**Finding the biaxial strain in the (001) plane at which PbSe (rock salt) reaches a target density**

At which biaxial strain in the (001) plane does the density of PbSe (rock salt) reach 8.76 g/cm³, within 0.02 g/cm³? We answer this with PBEsol calculations in Quantum ESPRESSO. Only a fixed set of settings can be used. These are -2.4, -1.6, -0.8 and 0 %.

The first setting is −0.8 %. It gives 8.51 g/cm³. The last run gives a value that is too low. The next setting follows from the fact that stretching a crystal usually lowers its density. It is −2.4 %, and it gives 8.77 g/cm³. The value matches 8.76 g/cm³ within the tolerance, and no further run is needed. If we interpolate between the runs, we get 8.76 g/cm³ exactly at about −2.338 %.